We have 16 crystals that contain nickel. We want one with a longitudinal speed of sound of 7.0 km/s, give or take 0.1 km/s. Each candidate is calculated separately with PET-OMat-S in UPET 0.3.1. Earlier calculations give the mean nearest-neighbour distance of each candidate. The table below lists these values.

```json
[
  {"candidate": "Al2NiS4", "structure": "C2/m", "mean nearest-neighbour distance (Å)": 2.38},
  {"candidate": "Al4NiCu2Ag", "structure": "Pmmm", "mean nearest-neighbour distance (Å)": 2.58},
  {"candidate": "VCo2Ni2Mo", "structure": "C2", "mean nearest-neighbour distance (Å)": 2.52},
  {"candidate": "NiPtAs4", "structure": "P2_1/c", "mean nearest-neighbour distance (Å)": 2.43},
  {"candidate": "Fe3CoNi4B4", "structure": "Amm2", "mean nearest-neighbour distance (Å)": 2.12},
  {"candidate": "CdNiSe2", "structure": "R3m", "mean nearest-neighbour distance (Å)": 2.43},
  {"candidate": "Ni2CN", "structure": "P4/mmm", "mean nearest-neighbour distance (Å)": 2.03},
  {"candidate": "Ti2Ni", "structure": "antifluorite", "mean nearest-neighbour distance (Å)": 2.53},
  {"candidate": "FeNiPt", "structure": "P3m1", "mean nearest-neighbour distance (Å)": 2.54},
  {"candidate": "Al3NiPtIr", "structure": "P4mm", "mean nearest-neighbour distance (Å)": 2.57},
  {"candidate": "NiCu3Ru", "structure": "I4mm", "mean nearest-neighbour distance (Å)": 2.52},
  {"candidate": "NiIrSiGe", "structure": "Pmn2_1", "mean nearest-neighbour distance (Å)": 2.39},
  {"candidate": "MgZnFeNi", "structure": "Pmm2", "mean nearest-neighbour distance (Å)": 2.60},
  {"candidate": "CoNi4Si10", "structure": "I4/mmm", "mean nearest-neighbour distance (Å)": 2.33},
  {"candidate": "CoNi4Si10", "structure": "C2/m", "mean nearest-neighbour distance (Å)": 2.33},
  {"candidate": "Fe2CoNiB2", "structure": "Fmm2", "mean nearest-neighbour distance (Å)": 2.13}
]
```

The mean nearest-neighbour distance is a good guide here. For crystals that contain nickel, earlier results show that a larger mean nearest-neighbour distance mostly means a lower longitudinal speed of sound. We choose candidates with this in mind. The first candidate is Ti2Ni. Its longitudinal speed of sound comes out as 5.0 km/s. This result is too low. So we pick a crystal with a smaller mean nearest-neighbour distance. We choose Fe2CoNiB2, whose mean nearest-neighbour distance is 2.13 Å. It gives 7.0 km/s. This crystal is the one we wanted. The search ends after two runs.